The aim is a band gap of 0.90 eV for Zn3PbTe2Se2 (Cm), within 0.01 eV, and the biaxial strain in the (010) plane needed for it is determined by calculation (PBE+D3, SIESTA 5.4.2). Only the settings -2.4, -1.2, 0, +1.2 and +2.4 % are available for the runs.

A first run was made at 0 %, giving 0.93 eV. A second run at +2.4 % was needed, because the value was too high and one run alone gives no direction. It yielded 0.98 eV. Drawing a straight line through the last two results gives about -1.4 % for the target. At -1.2 %, the nearest setting available, 0.90 eV was found. The result lies within the tolerance of the target, and no further runs are made. In total, three runs were required.